The band gap of 8 crystals of space group R3 that contain nitrogen is not yet known. One with 2.378 eV, within 0.090 eV, is wanted. They are calculated one at a time with PBE in VASP. The candidates and their mean nearest-neighbour distances from earlier calculations are listed in the table.

| candidate | mean nearest-neighbour distance (Å) |
|---|---|
| AlIn5N6 | 2.06 |
| Al2GaN3 | 1.91 |
| Hf3Ge3N8 | 1.91 |
| AlIn2N3 | 2.01 |
| Zr3Si3N8 | 1.81 |
| AlGa2N3 | 1.93 |
| TaWMoN3 | 2.20 |
| Ga5InN6 | 1.98 |

For crystals of space group R3 that contain nitrogen, earlier results link mean nearest-neighbour distance and band gap. A larger mean nearest-neighbour distance usually comes with a smaller band gap. The next candidate is chosen on this basis.

First comes AlIn2N3, with a band gap of 0.558 eV.

That is too low. The next candidate has a smaller mean nearest-neighbour distance. It is Zr3Si3N8, at 1.81 Å, and it gives 2.443 eV.

This is the crystal that was sought. The search ends.